# Finding the pressure that gives AlInO3 (P6_3/mmc) a chosen mean nearest-neighbour distance

The task is to find the pressure at which the mean nearest-neighbour distance of AlInO3 (P6_3/mmc) reaches 1.928 Å, within 0.001 Å. We answer this with PBEsol+D3(BJ) calculations in SIESTA 5.4.2. The workflow can run calculations only at 0, 3, 6 and 9 GPa.

The first run, at 0 GPa, gives 1.938 Å. So far the result is too high, and pressure usually brings the atoms closer together. The search therefore moves to 6 GPa, on the side that corrects this, and obtains 1.919 Å. Fitting a straight line to the last two runs places the target at about 3.2 GPa. We take 3 GPa, the nearest available setting, which yields 1.928 Å. With that, the target is reached within the tolerance and the workflow stops.